# Which share of Ru replaced by Gd gives AlRu (CsCl type) the lattice parameter a we want?

The task is to find the share of Ru replaced by Gd at which AlRu (CsCl type) has a lattice parameter a of 3.049 Å, within 0.008 Å, using HSE06 calculations in the unnamed code. Here the choice is restricted: a run can be set up at 0, 6.25, 12.5 and 25 %, but nowhere else.

At 25 %, the starting point, the result is 3.134 Å. With the first run at a limit of the range and its value too high, the remaining candidates all lie on one side. Trying 6.25 % next gives 3.009 Å. By a linear estimate from the last two runs, the target lies near 12.3 %. The run at 12.5 %, the nearest setting available, gives 3.048 Å. With that, the target of 3.049 Å is met within the tolerance after three runs.